## Finding the uniaxial strain along z at which ZrB2 (P6/mmm) reaches a target pressure

At which uniaxial strain along z does the pressure of ZrB2 (P6/mmm) reach −4.3 GPa, within 0.4 GPa? We answer this with PBE calculations in the unnamed plane-wave code. Only a fixed set of settings can be used. These are -3, -2.5, -2, -1.5, -1, -0.5, +0.5, +1.5, +2, +2.5 and +3 %.

We begin with −1.5 % and obtain 3.5 GPa. So far the result is too high. Because stretching a crystal lowers the pressure in it, the next setting is +1.5 %. It gives −3.2 GPa.

The linear estimate from the last two runs is about +1.99 %. The closest setting we can use is +2 %. There the result is −4.2 GPa. We have reached the target. The setting is +2 %, and the value is −4.2 GPa.